# Finding the share of O replaced by Cl that gives Al2Ga2SnO8 (C2/m) its target lattice parameter c

At which share of O replaced by Cl does the lattice parameter c of Al2Ga2SnO8 (C2/m) hit 9.498 Å, within 0.003 Å? We find out by running r2SCAN+D3(BJ) calculations in the unnamed plane-wave code. We can run the calculations at 0, 2.5, 4.17 and 6.25 % and at no other settings.

First up is 2.5 %, giving 9.459 Å. Too low so far. One run is not enough to know which way to go, so a second one at 4.17 % follows, giving 9.473 Å.

A straight line through the last two runs reaches the target at about 7.2 %. The nearest available setting is 6.25 %, which gives 9.496 Å. That is inside the tolerance, so the search stops here after three runs.